On the choice of strain along [100] under uniaxial stress for a given density of ZrTiSi2 (Pmn2_1)

This search seeks the strain along [100] under uniaxial stress for which ZrTiSi2 (Pmn2_1) has a density of 4.977 g/cm³, with a tolerance of 0.006 g/cm³. Each run is a PET-OMat-S calculation performed in UPET 0.3.1. Calculations are available only at the following settings: -3, -1.5, 0, +1.5 and +3 %.

The initial setting is +3 %. This gives 4.888 g/cm³. The result up to this point is too low. Given that stretching a crystal usually lowers its density, the setting 0 % is examined next. It gives 4.950 g/cm³. A straight line through the last two results reaches the target at about -1.3 %. The nearest available setting, -1.5 %, gives 4.976 g/cm³. The result at -1.5 %, 4.976 g/cm³, is sufficiently close to 4.977 g/cm³. In total, three runs were needed.